The goal is a band gap of 4.24 eV, within 0.10 eV, and the candidates are 9 crystals that contain tin. Calculations with TASK in GPAW 26.7.0 are done for one candidate at a time. The structures used here come from an earlier relaxation with HSE06. For each candidate, the mean atomic mass is already known and is given in the following table.

```
candidate                  mean atomic mass (u)
Si3Ge4SnC8 (Fmm2)                            37
SiGe2SnC4 (I2_12_12_1)                       43
SnPbTeSe (Pm)                               133
ZrSnPb2O6 (Pmm2)                             72
SnO2 (Fd-3m)                                 50
SnPb5S6 (C2/m)                              112
Mg2GeSnO6 (C2/m)                             34
Ca2SnO4 (I4/mmm)                             38
MgSnO3 (cubic perovskite)                    38
```

In earlier results for crystals that contain tin, the mean atomic mass and the band gap mostly move in opposite directions, so that a higher mean atomic mass tends to mean a smaller band gap. The candidates are picked with this in mind. We start with SnPb5S6, which gives 1.05 eV. That is too low. A candidate with a lower mean atomic mass is needed, so Si3Ge4SnC8 (37 u) comes next and gives 2.21 eV. Since the value is too low, the next choice is Mg2GeSnO6, with a lower mean atomic mass of 34 u. The result is 4.29 eV. This crystal meets the requirement, and the search ends here.